The question is at which share of S replaced by Te the lattice parameter a of Cd2SeS (R3m) reaches 4.226 Å, within 0.010 Å. It is answered by calculations with Stillinger-Weber in LAMMPS 22 Jul 2025. At settings other than 0, 25, 50, 75 and 100 %, no runs could be done.

The first run, at 0 %, gives 4.200 Å. The value from the first run is too low, and that run used the extreme setting. Accordingly, the search continues on the one remaining side with 50 %, which gives 4.312 Å.

Since the results at 0 % and 50 % bracket the target, a run is made at 25 %, which lies between them. It yields 4.260 Å. The settings 0 % and 25 % are adjacent, and the target of 4.226 Å lies between their results, but neither result falls within the tolerance. The closer of the two is 0 %, with 4.200 Å. Linear interpolation between them reaches the target at about 11 %.